For NaCl (rock salt), we seek the pressure that yields a volume per atom of 21.3 Å³ to within 0.1 Å³, by means of PBE calculations in GPAW 26.7.0. Runs are available exclusively at 0, 1, 2, 3 and 4 GPa, and no intermediate settings were examined.

At 0 GPa, the first run returns 22.9 Å³.

The present value is too high. Because pressure lowers the volume per atom, the appropriate next setting is 1 GPa, and this yields 22.0 Å³.

From a linear estimate through the last two points, the target should lie at roughly 1.8 GPa. At 2 GPa, the closest available setting, we obtain 21.3 Å³.

As this matches 21.3 Å³ within the tolerance, the procedure is complete after three runs.